Which of 11 crystals of space group P-1 has a density of 6.772 g/cm³, within 0.200 g/cm³? The density is calculated for one candidate at a time with PBEsol in the unnamed code.

The table below gives the known mean atomic mass for every candidate.

| candidate | mean atomic mass (u) |
|---|---|
| TaVO5 | 45 |
| ZrHfTi2Si4 | 60 |
| TaVS5 | 56 |
| FeRh2Te4 | 110 |
| Al2AgAu | 90 |
| V2NiO6 | 29 |
| NbBiO4 | 61 |
| Cr2WMoSi8 | 51 |
| TaVSe5 | 90 |
| HfTa2Nb2C5 | 79 |
| Na4GeO4 | 25 |

Previous calculations on crystals of space group P-1 show that a higher density is mostly found together with a higher mean atomic mass. The next candidate is chosen with this in mind.

The first candidate is Al2AgAu, with a density of 8.936 g/cm³.

Since the value exceeds the target, the next candidate has a lower mean atomic mass. This is NbBiO4 (61 u), which yields 7.511 g/cm³.

From the last two results, a straight line indicates a mean atomic mass of roughly 46 u. TaVO5, whose mean atomic mass of 45 u is nearest among those left, gives 6.712 g/cm³.

With this result inside the tolerance, the crystal is identified and the search stops.